**Adjusting the shear strain between [0001] and [11-20] to set the band gap of BeO (wurtzite)**

We sought the shear strain between [0001] and [11-20] at which the band gap of BeO (wurtzite) reaches 9.425 eV, within 0.004 eV, using HSE06 calculations in VASP. All calculations were carried out on structures that had been relaxed beforehand using PBEsol. Runs can be carried out only at 0, +1.12, +2.25 and +3.38 %, with no intermediate settings.

At 0 %, the initial run returns 9.517 eV. With the first run placed at one end of the range of settings and its result too high, all remaining candidates lie on a single side. Among them, +2.25 % comes next, and it gives 9.465 eV. From a straight line through the last two points, the target should lie at roughly +4.0 %. The run at +3.38 %, the nearest setting available, yields 9.427 eV. The result lies close enough to 9.425 eV to fall within the tolerance, and no further runs are needed.

The table below lists all of the runs described above, in the order in which they were carried out.

| strain (%) | band gap (eV) |
|---|---|
| 0 | 9.517 |
| 2.25 | 9.465 |
| 3.38 | 9.427 |